A search for a target in-plane stress of Ti3Cu2P6TeO24 (R3) by adjusting the biaxial strain in the (0001) plane

The aim is to find the biaxial strain in the (0001) plane at which the in-plane stress of Ti3Cu2P6TeO24 (R3) reaches −3.735 GPa, within 0.400 GPa. Calculations with PET-MAD-S 1.6+D3(BJ) in UPET 0.3.1 are used to answer this. At settings other than -3, -1.5, +1.5 and +3 %, no runs could be done.

At −1.5 %, the first calculation gives −2.002 GPa. Up to this point the value was too high. It is known that more stretching needs more tensile stress, so the search moved to −3 % and obtained −3.473 GPa. The result lies close enough to −3.735 GPa to count as a match, and the search stopped here.